Worked example: finding the pressure at which Ga2AsP (R3m) reaches a chosen change in volume per atom

Let us find the pressure at which Ga2AsP (R3m) reaches a change in volume per atom of -2.4 %, to within 0.1 %. We try settings one at a time, calculating each with VASP at the PBEsol level. Only the settings 0.5, 1, 1.5 and 2 GPa are open to us, so we work with these.

At 1.5 GPa, the first calculation gives -1.9 %. Since the result is too high and one point says nothing about the trend, we also try 0.5 GPa. This gives -0.6 %. The last two runs define a straight line that meets the target at around 1.88 GPa. At 2 GPa, the closest setting, we get -2.4 %. The result falls within the tolerance, so the search is finished after three runs.

All of the runs so far are collected in the following table, listed in the order they were made.

| pressure (GPa) | change in volume (%) |
|---|---|
| 1.5 | -1.9 |
| 0.5 | -0.6 |
| 2 | -2.4 |